Elastic constant C11 among crystals that contain aluminium

Among 13 crystals that contain aluminium, the one sought has an elastic constant C11 of 254.5 GPa, allowing 10.0 GPa. Its elastic constant C11 is obtained candidate by candidate with PET-OMat-S in UPET 0.3.1. The table lists the formation energy for each candidate, known from earlier calculations.

| candidate | structure | formation energy (eV/atom) |
|---|---|---|
| Al3Sb2As | P-4m2 | -0.23 |
| Al10CoW | R-3 | -0.12 |
| ScAl2GaN4 | R-3m | -1.08 |
| Al4AsP2N | R3m | -0.53 |
| TiAl2Ru3 | P-3m1 | -0.71 |
| MnAl2Pt4Ir | R-3m | -0.52 |
| YSc2AlN4 | I4/mmm | -1.58 |
| TiNbAl2Ni4 | P4/mmm | -0.53 |
| AlIn5N6 | P31m | -0.20 |
| AlAu5 | P-62m | -0.16 |
| Sc2AlSb3 | P-6m2 | -0.49 |
| ScAl2InN4 | P4/mmm | -0.83 |
| AlNi | R-3m | -0.40 |

Among crystals that contain aluminium, a higher formation energy has mostly gone with a lower elastic constant C11 in earlier results, and the search uses this to choose.

A first calculation, for Sc2AlSb3, yields 76.8 GPa. Since the result falls short of the target, ScAl2GaN4 follows, its formation energy being lower at -1.08 eV/atom. The result is 454.8 GPa. Joining the two latest results by a straight line points to a formation energy of roughly -0.77 eV/atom. ScAl2InN4, with -0.83 eV/atom, is nearest among those left and yields 418.2 GPa. With the result too high, MnAl2Pt4Ir is chosen for its higher formation energy of -0.52 eV/atom. It returns 256.2 GPa. With this result, the crystal sought has been found, and the search stops after four runs.